The task: find the biaxial strain in the (100) plane at which Mg3Cd2O5 (I4/mmm) has a mean nearest-neighbour distance of 2.1473 Å, within 0.0020 Å. We use PET-OMAD-S in UPET for each run. The calculations can be done at -1.2, 0, +1.2 and +2.4 %. No other settings are available.

We start at 0 %. The result is 2.1615 Å. With the value too high, we look to what we know: stretching a crystal usually moves its atoms apart. This points to -1.2 %, which gives 2.1472 Å.

That falls within the tolerance. We are done after two runs. For exactly 2.1473 Å, we would need about -1.19 %, by interpolation between the runs.